# Finding a crystal with a set maximum gap near the Fermi level among point defects in crystals that contain silicon

One of 13 point defects in crystals that contain silicon is wanted whose maximum gap near the Fermi level is 0.809 eV within 0.200 eV. The maximum gap near the Fermi level comes from r2SCAN runs in the unnamed code, one crystal per run.

The candidates and their changes in volume per atom, as obtained in earlier calculations:

| candidate | crystal structure | defect | change in volume (%) |
|---|---|---|---|
| Ni2SiO4 | spinel | Cl-doped, cell of 28 atoms | 5.10 |
| Si4GeC5 | R3m | Sb-doped, cell of 40 atoms | 2.31 |
| Y2Si2O7 | C2/m | 25% Ga | 3.48 |
| Mg2SiO4 | P-3m1 | 12.5% In | 1.94 |
| MgSiO3 | Pnma | As-doped, cell of 40 atoms | 6.42 |
| In2Si2O7 | C2/m | Zr-doped, cell of 44 atoms | 1.13 |
| Mg2SiGeO6 | R3 | In-doped, cell of 40 atoms | 4.29 |
| Si3Ge5Sn2 | C2 | Ga-doped, cell of 30 atoms | 0.56 |
| Ag2HgSiTe2Se2 | C2 | Li-doped, cell of 32 atoms | −0.86 |
| ZnCu2SiSe4 | I-4 | Ga-doped, cell of 32 atoms | 1.42 |
| CdAg2SiS4 | Pmn2_1 | As-doped, cell of 32 atoms | 0.60 |
| Sr3SiO | Pnma | As-doped, cell of 40 atoms | −0.45 |
| SnSiO4 | C222_1 | Bi-doped, cell of 24 atoms | 3.16 |

Guide for the choice: in earlier results for point defects in crystals that contain silicon, the maximum gap near the Fermi level was mostly larger where the change in volume per atom was larger.

As-doped MgSiO3 comes first and gives 2.077 eV.

Since that is too high, Cl-doped Ni2SiO4, with a smaller change in volume per atom of 5.10 %, is next. Result: 1.867 eV.

Too high, so next comes a crystal with a smaller change in volume per atom: Y2Si2O7 with 25% Ga, at 3.48 %. It gives 4.952 eV.

With Y2Si2O7 with 25% Ga the result moved the wrong way, which shows that the change in volume per atom does not account for everything. Since that is too high, Li-doped Ag2HgSiTe2Se2, with a smaller change in volume per atom of −0.86 %, is next. Result: 0.469 eV.

From the last two results, a linear estimate puts the target near a change in volume per atom of −0.53 %. The next candidate is therefore As-doped Sr3SiO, with −0.45 %. It gives 0.534 eV.

The value falls short of the target, so the next candidate has a larger change in volume per atom. Ga-doped Si3Ge5Sn2, at 0.56 %, gives 0.678 eV.

This is the crystal that was looked for. Total: six runs.